**Screening of films that contain aluminium for a target value of electron affinity**

The aim is to identify which of 11 films that contain aluminium has an electron affinity of 1.61 eV, within 0.10 eV. The electron affinity is calculated for one candidate at a time with LDA in CP2K 2026.2. The following values of band gap were taken from earlier calculations on the candidates.

\begin{tabular}{lrrr}
\hline
candidate & crystal structure & film & band gap (eV) \\
\hline
AlGaSbAs(11-20) & R3m & 8.3 Å & 0.810 \\
Al2GaN3(010) & – & 14 Å, Al at the surface & 2.354 \\
Al5Ga3In2N10(11-20) & – & 8 Å, In at the surface & 1.422 \\
AlP(10-10) & wurtzite & 6.7 Å & 1.779 \\
AlGaInN3(100) & P2\_1 & 9.8 Å & 1.398 \\
ScZnAlO4(11-20) & R3m & 6.5 Å & 2.661 \\
AlN(001) & rock salt & 6.1 Å & 3.492 \\
ScAl5O9(0001) & – & 13 Å, Sc at the surface & 2.481 \\
ZnAlPS(11-20) & – & 13 Å, P at the surface & 1.702 \\
AlInCu2O4(010) & C2/m & 6.0 Å & 0.465 \\
Al2CS(11-20) & R3m & 6.9 Å & 1.058 \\
\hline
\end{tabular}

Among films that contain aluminium, a larger band gap has mostly been found together with a smaller electron affinity in earlier results, and the search is guided accordingly.

1. Al2GaN3(010) was calculated first and yielded 3.39 eV.
2. To bring the value down, the search moved to a larger band gap: ScZnAlO4(11-20), with 2.661 eV, gave 2.95 eV.
3. Since the value was above the target, AlN(001) was tried next, with a larger band gap of 3.492 eV. The result was 1.56 eV.

The value falls within the tolerance, so the search was stopped at this crystal.